## Finding a crystal with a chosen transverse speed of sound among crystals of two elements

This section describes a search over 11 crystals of two elements. The target is a transverse speed of sound of 1.70 km/s, with a tolerance of 0.04 km/s, and each transverse speed of sound is computed with PET-OMAD-S in UPET 0.3.1, one candidate at a time.

For every candidate we already know the mean atomic mass, as listed below.

<table>
<tr><th>candidate</th><th>mean atomic mass (u)</th></tr>
<tr><td>Ru3Si2 (P-3m1)</td><td>71.88</td></tr>
<tr><td>CdPt2 (cubic Laves)</td><td>167.52</td></tr>
<tr><td>Ta3Sb (Pm-3n)</td><td>166.15</td></tr>
<tr><td>AgPd3 (Cu3Au type)</td><td>106.78</td></tr>
<tr><td>YZn5 (P6/mmm)</td><td>69.30</td></tr>
<tr><td>Zr3Hf (Imm2)</td><td>113.04</td></tr>
<tr><td>SnTe (R3m)</td><td>123.16</td></tr>
<tr><td>Ag3As (Cu3Au type)</td><td>99.63</td></tr>
<tr><td>Cu3Au (Cu3Au type)</td><td>96.90</td></tr>
<tr><td>GeSn3 (P2/m)</td><td>107.19</td></tr>
<tr><td>LiO (P6_3/mmc)</td><td>11.47</td></tr>
</table>

In crystals of two elements, as earlier results show, the transverse speed of sound mostly decreases as the mean atomic mass becomes higher. This served as our guide in the search.

First we calculate SnTe and obtain 1.81 km/s. To bring the value down, we take Ta3Sb, which has a higher mean atomic mass (166.15 u). This gives 2.43 km/s. Against expectation, Ta3Sb took us further from the target. The mean atomic mass is clearly not the only factor, so we keep searching. Since the value is too high, the next choice is CdPt2, with a higher mean atomic mass of 167.52 u. Its result is 1.70 km/s. Since this crystal meets the target, we stop here.